Calculations with mBJ in VASP search 10 crystals that contain germanium for a band gap of 3.011 eV, within 0.080 eV, one candidate at a time. The structures we use had previously been relaxed with a different method, PBE.

The following table gives the known mean atomic mass of all candidates.

```
candidate          mean atomic mass (u)
GePbO2 (Cmc2_1)                   77.96
ZnGa2Cd2GeO8 (Cm)                 45.02
SiGeSn2O8 (Pm)                    38.84
SiGe (Pnma)                       50.36
Ge3SnTe4 (Cmmm)                  105.88
Ge2SiN4 (R3m)                     32.77
TiGeO3 (P4mm)                     33.70
SiGe2SnO8 (Pmmm)                  35.00
GePb2O6 (C2)                      64.78
SiGe (Pmma)                       50.36
```

The search draws on a trend among crystals that contain germanium: in earlier results, those with a higher mean atomic mass mostly show a smaller band gap.

1. We begin with SiGe (Pmma) and obtain 0.967 eV.
2. The result falls short of the target. We turn to a crystal with a lower mean atomic mass, Ge2SiN4 with 32.77 u, and obtain 3.221 eV.
3. From the last two results, a linear estimate places the target at a mean atomic mass of about 34.41 u. We choose SiGe2SnO8, whose mean atomic mass of 35.00 u is nearest, and obtain 3.057 eV.

This meets the target of 3.011 eV, so this crystal is the one sought.